# Choosing the strain along a shortest lattice vector under uniaxial stress for a wanted mean nearest-neighbour distance of Ge2SeS (single layer)

The mean nearest-neighbour distance of Ge2SeS (single layer) should come to 2.419 Å, within 0.001 Å. Runs with LDA in CP2K 2026.2 search for the strain along a shortest lattice vector under uniaxial stress that gives it. We can run at 0, +1, +2 and +4 % only.

Starting at 0 % gives 2.425 Å. Because the first run already sits at the end of the available range and its result is too high, the search continues on the one remaining side with +1 %, which yields 2.422 Å. The linear estimate from the last two runs is about +2.0 %, so the next run is at +2 %, the nearest setting: 2.419 Å. With this result inside the tolerance, the search is complete.